# NbW2SeS5 (single layer): finding the strain along a shortest lattice vector under uniaxial stress that gives a chosen density of states near the Fermi level

Which strain along a shortest lattice vector under uniaxial stress brings the density of states near the Fermi level of NbW2SeS5 (single layer) to 0.316 states/eV per atom, within 0.004 states/eV per atom? Calculations with rev-vdW-DF2, carried out in CP2K, settle this. The settings open to calculation are -3, -1.5, 0, +1.5 and +3 %.

We begin at 0 %. The result is 0.344 states/eV per atom. The first result is too high. A second run at −1.5 % is needed to see the trend, and it gives 0.375 states/eV per atom. The last two runs define a straight line. It meets the target at roughly +1.4 %, so the next run is at +1.5 %. The value is 0.326 states/eV per atom. The last step went the right way but not far enough. The next run, further on at +3 %, gives 0.316 states/eV per atom. This lies within the tolerance. The search ends here.